At which biaxial strain in the (001) plane does the density of TaNbP2 (Pc) reach 8.91 g/cm³, within 0.02 g/cm³? We answer this with PBEsol calculations in the unnamed code. Only the settings -2, -1, 0, +1 and +2 % are available for runs.

At 0 %, the first result is 8.99 g/cm³. Because stretching a crystal usually lowers its density, a value that is too high points to +1 %. That run gives 8.90 g/cm³.

This is within the tolerance, so the search stops here. For exactly 8.91 g/cm³, interpolation between the runs gives about +0.89 %.